The aim is the biaxial strain in the (001) plane giving Ge4Te2SeS (Pm) a density of 5.43 g/cm³, within 0.01 g/cm³, found by r2SCAN+rVV10 calculations in VASP. The runs are restricted to -2.4, -1.6, -0.8 and 0 %.

The search starts at 0 %, with 5.36 g/cm³. The result is too low, and because stretching a crystal usually lowers its density, the correction points toward -1.6 %. The run there gives 5.50 g/cm³. A linear estimate places the target at about -0.80 %. The run at the nearest setting, -0.8 %, yields 5.43 g/cm³. The target of 5.43 g/cm³ is thus met within the tolerance.